Target: density of states near the Fermi level of SrTiSi2 (Pmc2_1) equal to 0.832 states/eV per atom (tolerance 0.006 states/eV per atom). Varied: pressure. Method: PW91, GPAW. Crystal structures were relaxed with PBEsol before these calculations. The data set contains runs at 0, 2, 4 and 8 GPa and at no other settings.

Starting value: 0.721 states/eV per atom at 8 GPa. Result of the first run, at an extreme setting: too low. Settings on one side are therefore excluded, and 4 GPa is run next. It gives 0.814 states/eV per atom. Continuing in the same direction, the run at 0 GPa gives 0.849 states/eV per atom. The last two runs, joined by a straight line, give an estimate of 1.9 GPa. At 2 GPa, the nearest setting available, the result is 0.831 states/eV per atom. This is within the tolerance, and the search ends.